## Finding the pressure that gives Ti4CN3 (Pmmm) the wanted density

Using the unnamed code with PBEsol, I looked for the pressure at which the density of Ti4CN3 (Pmmm) came to 5.595 g/cm³, allowing a deviation of 0.010 g/cm³. Only the settings 0, 3, 6, 9 and 12 GPa were available for runs, so I could not check anything in between.

At 0 GPa, the first result was 5.404 g/cm³. With the result too low, I used the fact that pressure raises the density to pick the side of the next step. 6 GPa gave 5.511 g/cm³.

Drawing a straight line through the last two results put the target at roughly 10.7 GPa, so I ran the closest available setting, 12 GPa. It gave 5.613 g/cm³. The target was bracketed by the runs at 6 GPa and 12 GPa. A run at 9 GPa, between those, gave 5.563 g/cm³. In the end there was no suitable setting. The target of 5.595 g/cm³ fell between the results of 9 GPa and 12 GPa, adjacent settings whose values both lay outside the tolerance. The nearer one was 12 GPa, with 5.613 g/cm³, and a linear estimate placed the target near 10.9 GPa.